We want the work function of RuGe (CsCl type) to come to 4.764 eV, give or take 0.001 eV, by changing the thickness of a film with (110) faces. Each run is a calculation with PBE in Quantum ESPRESSO 7.5. Only the following settings are available for runs: 4.3, 8.6, 12.9 and 17.2 Å.

At 17.2 Å, the starting point, the result is 4.771 eV. The result at the extreme setting exceeds the target, which leaves settings on a single side. Of these, 12.9 Å is the next to run, and it returns 4.767 eV. We moved in the right direction, but not far enough. The next run, at 8.6 Å, gives 4.764 eV. This result is close enough to the target of 4.764 eV, and we stop here after three runs.